This memo records a search for the biaxial strain in the (0001) plane at which TaVC2 (R-3m) reaches a density of 10.52 g/cm³, give or take 0.01 g/cm³. All runs use PET-MAD-S 1.6 in UPET. My runs are limited to -0.5, 0, +0.5 and +1 %.

At 0 % the result is 10.58 g/cm³. It is known that stretching a crystal usually lowers its density. The value I have is too high, so I stepped to +1 % on the appropriate side and obtained 10.45 g/cm³. The straight line through the last two results meets the target at about +0.46 %. At +0.5 %, the closest setting, the result is 10.52 g/cm³. The result is within tolerance of the target, so no further runs are needed. Total: three runs.

The table below lists every run described above, in the order I made them.

```
strain (%)  density (g/cm³)
0                     10.58
1                     10.45
0.5                   10.52
```